Among 13 crystals that contain molybdenum, the search looks for a longitudinal speed of sound of 8.175 km/s, within 0.100 km/s. Each candidate is calculated in turn with SevenNet-0 in SevenNet.

The candidates and their known mean atomic masses:

```
candidate   structure  mean atomic mass (u)
TiRu2MoSi2     Pmc2_1                    67
TiNbRuMo        F-43m                    84
W3Mo2C5         P-6m2                    80
MoC           WC type                    54
TiMoN2           Pmm2                    43
WMo2N        P6_3/mmc                    97
MoSnS4           Imma                    57
TaWMoN3            R3                    84
TaCo5IrMo        Amm2                    95
AlCo2Mo        P4/mmm                    60
MoB2         P6_3/mmc                    39
Nb5MoN6          Cmmm                    54
TiMoC           I-4m2                    52
```

Guide for crystals that contain molybdenum, from earlier results: a higher mean atomic mass mostly comes with a lower longitudinal speed of sound.

For AlCo2Mo, the first candidate, the result is 4.867 km/s. To bring the value up, MoB2 follows, whose mean atomic mass of 39 u is lower. Result: 8.152 km/s. This crystal is the one looked for, found after two runs.